Target: band gap of 0.6 eV, tolerance 0.1 eV, among 11 crystals that contain gallium. Band gap is computed per candidate, using PBEsol in Quantum ESPRESSO 7.5. The crystal structures used here had been relaxed with PBE. Candidates with their known mean atomic mass:

```
candidate,mean atomic mass (u)
Ga2In3P5 (I-4m2),64
GaInSbAs (P3m1),95
AlGaIn2Se6 (Cm),80
ScGaO3 (Cm),33
YScAlGaN4 (P2/m),36
Ga2AsN (P3m1),57
GaIn3N4 (P-43m),59
ScGaInN3 (Cm),45
Al2GaInN4 (I-42m),37
GaBi3Br3 (Pm-3m),134
AlGa3InN5 (Cm),42
```

The choice follows a trend seen before in crystals that contain gallium. A higher mean atomic mass there mostly means a smaller band gap.

The first crystal calculated is AlGaIn2Se6, with a band gap of 0.4 eV. This lies below the target. A crystal with a lower mean atomic mass is tried next: Ga2In3P5, at 64 u. The result is 0.6 eV. This crystal is the one the search was looking for.